**Matching a chosen mean nearest-neighbour distance within a set of crystals of space group R-3m that contain boron**

Which of these 12 crystals of space group R-3m that contain boron reaches a mean nearest-neighbour distance of 2.35 Å, to within 0.03 Å? To find out, we run PET-OMat-S calculations in UPET, one crystal after another.

The following table gives the mean atomic mass of each candidate, known before the search starts.

| candidate | mean atomic mass (u) |
|---|---|
| BAs | 42.9 |
| Li4GaBSb2 | 44.0 |
| YPt3B | 137.0 |
| ScBN2 | 20.9 |
| BSb | 66.3 |
| B6P | 13.7 |
| TaB2 | 67.5 |
| ReB2 | 69.3 |
| B4C | 11.1 |
| MnB2 | 25.5 |
| BP | 20.9 |
| Al8Si5B | 26.2 |

The search draws on a trend seen in earlier results for crystals of space group R-3m that contain boron: a higher mean atomic mass mostly comes with a larger mean nearest-neighbour distance. The first candidate is BAs, and its mean nearest-neighbour distance comes out at 1.92 Å. Since we fell short, the next choice is ReB2, with a higher mean atomic mass of 69.3 u. Its result is 1.91 Å. This did not go as the rule of thumb suggested: ReB2 took us further from the target, so there is more to it than the mean atomic mass. We need to go up, so we try YPt3B, whose mean atomic mass of 137.0 u is higher. The calculation gives 2.33 Å. This crystal meets the target within the tolerance. The search took three runs in total.